# Screening crystals of space group P4/mmm for a given density

Which of 15 crystals of space group P4/mmm has a density of 12.70 g/cm³, within 0.40 g/cm³? We answer this by calculating the density of one candidate after another with revPBE in GPAW 26.7.0.

The candidates and their known mean atomic mass are as follows.

| candidate | mean atomic mass (u) |
|---|---|
| TiTaMo2 | 105.2 |
| HfAl2PbO6 | 53.6 |
| Zr4Cu3Ir | 93.5 |
| TiTaC2 | 63.2 |
| Pb2TeSe | 155.2 |
| HfTaMo2 | 137.8 |
| AgIr | 150.0 |
| Hf2ZnSi | 112.6 |
| HfTaC2 | 95.9 |
| Nb4Cu3Ir | 94.3 |
| AlNi | 42.8 |
| TaNbC2 | 74.5 |
| AgHgO | 108.2 |
| Sc2PI3 | 83.6 |
| MgSnS2 | 51.8 |

The choice of candidates follows a trend from earlier results for crystals of space group P4/mmm: a higher mean atomic mass mostly comes with a higher density.

The calculation begins with MgSnS2 and yields 3.87 g/cm³.

To raise the result, we select AgIr, with a higher mean atomic mass of 150.0 u. Its value is 15.28 g/cm³.

The linear estimate from the last two results places the target near a mean atomic mass of 127.8 u. The closest remaining candidate is HfTaMo2, at 137.8 u, which yields 12.82 g/cm³.

It is the crystal that was looked for, and the search ends here.